The strain along [010] under uniaxial stress at which the density of MnFePt2 (Pmmm) attains 14.608 g/cm³, to within 0.006 g/cm³, is to be determined. For this purpose, calculations are carried out with PBE using Quantum ESPRESSO 7.5. The settings open to calculation are restricted to -1.6, -0.8, 0, +0.8 and +1.6 %.

The search is begun at -0.8 %, where 14.641 g/cm³ is obtained. The value obtained so far is too high. Since stretching a crystal usually lowers its density, the next run is made at +0.8 %, which gives 14.582 g/cm³. A straight line through the last two runs reaches the target at about +0.09 %. The nearest available setting is 0 %, which gives 14.611 g/cm³. The tolerance is thereby met, and no further runs are needed.

The following table records all of the runs described above, in chronological order.

| strain (%) | density (g/cm³) |
|---|---|
| -0.8 | 14.641 |
| 0.8 | 14.582 |
| 0 | 14.611 |